Which of 11 crystals that contain phosphorus has a density of 3.82 g/cm³, within 0.20 g/cm³? I calculate the density candidate by candidate with PBE in Quantum ESPRESSO 7.5.

The candidates and their known mean atomic masses:

| candidate | mean atomic mass (u) |
|---|---|
| CaRu2P2 (I4/mmm) | 60.8 |
| CrFePd2P2 (P-62m) | 63.8 |
| Al5In2As6P (Cm) | 60.4 |
| Al2PCl (Pmn2_1) | 30.1 |
| Ga4Sb2AsP (P-4m2) | 78.5 |
| AlSbP2 (P-4m2) | 52.7 |
| CsCrAsPTe7 (P1) | 107.6 |
| TiNbP2 (Imm2) | 50.7 |
| MgCuPCl (Pmm2) | 38.6 |
| WP2 (P6_3/mmc) | 81.9 |
| LiIr6P4 (P-6m2) | 116.7 |

I guide the choice by a trend seen in earlier results for crystals that contain phosphorus: those with a higher mean atomic mass mostly have a higher density.

1. My first calculation is for WP2. It gives 8.10 g/cm³.
2. The last value is too high. I continue with TiNbP2, whose mean atomic mass of 50.7 u is lower, and get 5.33 g/cm³.
3. A straight line through the last two results puts the target at a mean atomic mass of about 33.7 u. Among the remaining candidates, Al2PCl comes nearest (30.1 u). It gives 1.83 g/cm³.
4. Drawing a straight line through the last two results gives a mean atomic mass of about 41.8 u for the target. Of those left, MgCuPCl is closest, at 38.6 u. The result is 2.82 g/cm³.

After four runs I end the search here. By the results so far and the rule I followed, the mean atomic mass of the wanted crystal should lie between 38.6 u and 50.7 u. None of the remaining candidates has a value in that range. The nearest I came was 2.82 g/cm³, for MgCuPCl.